For ZrW2 (cubic Laves), I look for the biaxial strain in the (001) plane that brings the maximum zone-centre phonon frequency without LO shift to 268 cm⁻¹, with a tolerance of 1 cm⁻¹. Each run is an EAM calculation in LAMMPS 22 Jul 2025. For this question, I am limited to -3.6, -2.4, -1.2 and 0 %.

I start with a run at 0 % and obtain 260 cm⁻¹.

The first run sat at one end of the available settings and fell short. That leaves me settings on one side only. The next is −1.2 %, and it gives 268 cm⁻¹. The result is close enough to the target, so I end the search after two runs.